The strain along [1-100] under uniaxial stress is sought at which the volume per atom of Zn8Se3S5 (P3m1) comes to 21.371 Å³ (tolerance 0.020 Å³). Method: PET-OMat-S in UPET 0.3.1. The search is restricted to the settings -2, -1, 0, +1 and +2 %.

The run at 0 % comes out at 21.459 Å³.

Value too high. Since stretching a crystal usually gives it more volume, next: -2 %, giving 21.270 Å³.

A linear estimate puts the target at about -0.9 %, so -1 % is next and gives 21.365 Å³.

The target of 21.371 Å³ is met within the tolerance, and the search stops here.